For AlGa2N3 (Cm), we search for the biaxial strain in the (100) plane that brings the volume per atom to 11.58 Å³, allowing a deviation of 0.03 Å³. All runs use MACE-MPA-0 in MACE. Only the following settings are available for runs: 0, +1.5, +3 and +4.5 %.

We begin at 0 % and obtain 11.36 Å³.

The value so far is too low. Since stretching a crystal usually gives it more volume, the next setting should be +3 %. The run at +3 % gives 11.81 Å³.

The linear estimate from the last two runs is about +1.5 %. The nearest setting we can use is +1.5 %, and it yields 11.58 Å³.

That is within the tolerance, and the search is complete.